### Finding the biaxial strain in the (0001) plane that gives AlBAsN (R3m) the wanted mean nearest-neighbour distance

For AlBAsN (R3m), we look for the biaxial strain in the (0001) plane at which the mean nearest-neighbour distance comes to 1.7969 Å, allowing 0.0010 Å either way. We use PET-OMat-S in UPET 0.3.1 for each calculation. We can only run the calculations at the following settings: -3, -2, -1 and 0 %. Values in between are not available.

The first run, at -2 %, gives 1.7887 Å. The value so far is too low. Since stretching a crystal usually moves its atoms apart, the next run uses 0 %, and it gives 1.8037 Å.

If we draw a straight line through the last two results, it hits the target at about -0.9 %. We run the nearest available setting, -1 %, and get 1.7963 Å. This falls within the tolerance, so the search is finished.